# Which of the crystals that contain oxygen has the density we want?

Calculations with PBE in VASP are made one candidate at a time, to find which of 13 crystals that contain oxygen has a density of 7.84 g/cm³, within 0.10 g/cm³.

Known values of mean atomic mass for all candidates are collected below.

```
candidate,mean atomic mass (u)
CaCo2CO (Fmmm),37.19
CaTi2PbSO5 (Amm2),45.51
HfVGe2O8 (C222),41.89
CsTlBi2O4 (C2),102.41
Mg2Hf3O8 (P6_3mc),54.77
Ti2N2O (Cc),27.95
Cu2P2O7 (C2/m),27.37
CaLi2SiO4 (I-42m),18.25
Mg2ZrO4 (spinel),29.12
SiGeO4 (Pmn2_1),27.45
LuAgSO (I-4m2),82.72
BaSnO3 (Imma),60.81
CdCu2O3 (Cm),47.92
```

A useful pattern holds for crystals that contain oxygen in earlier results: a higher mean atomic mass mostly comes with a higher density.

The search starts with HfVGe2O8, which gives 5.87 g/cm³.

Below the target, then. Next in line is LuAgSO, chosen for its higher mean atomic mass of 82.72 u, and it gives 7.84 g/cm³.

This crystal fits, and the search ends here.